## Selecting a crystal with a target effective electron mass from crystals that contain aluminium

The question addressed here is which of 10 crystals that contain aluminium has an effective electron mass of 1.17 mₑ, within 0.05 mₑ. The effective electron mass is calculated with PBE in FLEUR MaX-R8.1 for one candidate at a time. The geometries were not relaxed anew here, but taken from an earlier relaxation with r2SCAN. As a starting point, the table below collects the band gap of each candidate, as obtained in earlier calculations.

```
candidate,structure,band gap (eV)
AlCdS2Cl,P2/m,1.280
La2LuAlO6,C2/m,3.798
ScAl2GaN4,P4/mmm,0.811
AlP,zinc blende,1.596
YScAl2N4,Pmmm,0.772
AlIn2SbP2,I-4m2,0.403
AlB2PN2,I-4m2,1.134
La2AlBiO6,C2/m,2.426
AlIn2As2P,I-4m2,0.631
GaAlAs2,P3m1,0.991
```

Previous results for crystals that contain aluminium suggest a common trend: where the band gap is larger, the effective electron mass is mostly larger as well, and the search draws on this.

The search begins with ScAl2GaN4, whose effective electron mass comes out as 0.23 mₑ. This falls short of the target, and the search therefore turns to a crystal with a larger band gap, namely La2LuAlO6 (3.798 eV). Its result is 1.20 mₑ. The search therefore ends with this crystal, which matches the target of 1.17 mₑ after two runs.